**Target band gap in crystals that contain silicon: candidate search**

The question is which of 12 crystals that contain silicon reaches a band gap of 5.958 eV within 0.200 eV. Calculations with HSE06@PBE in GPAW 26.7.0 address one candidate at a time. Before these calculations, all structures had been relaxed with PBE. Known mean atomic mass for all candidates:

```
candidate          mean atomic mass (u)
HfSiGeSe6 (P2)                     83.7
Si3N4 (P31c)                       20.0
SiSnCO6 (P2)                       28.3
SiGe2Sn3N8 (Pm)                    45.8
SiGe2SnO8 (Pm)                     35.0
Li2Si2O5 (Ccc2)                    16.7
Cd3SiO5 (P4/nmm)                   49.5
Li4SiO4 (Cmcm)                     13.3
Hf2SiPbO8 (I-4m2)                  60.0
Si4GeC3O16 (C2)                    19.9
SiGeSn2O8 (P-1)                    38.8
Si14GeC (P-42m)                    29.9
```

The choice relies on earlier results for crystals that contain silicon: where the mean atomic mass is higher, the band gap is mostly smaller.

The first candidate is SiSnCO6, with a band gap of 4.328 eV.

That is too low. Next comes a crystal with a lower mean atomic mass: Li4SiO4, at 13.3 u. It gives 7.061 eV.

A straight line through the last two results puts the target at a mean atomic mass of about 19.4 u. Nearest among those left: Si4GeC3O16 (19.9 u), giving 7.176 eV.

For Si4GeC3O16 the result moved the wrong way. This shows that mean atomic mass alone does not determine the outcome. The search continues. A candidate with a higher mean atomic mass should bring the value down. The next one is Si3N4, whose mean atomic mass is 20.0 u, and it gives 6.095 eV.

This crystal is the one sought. Search complete.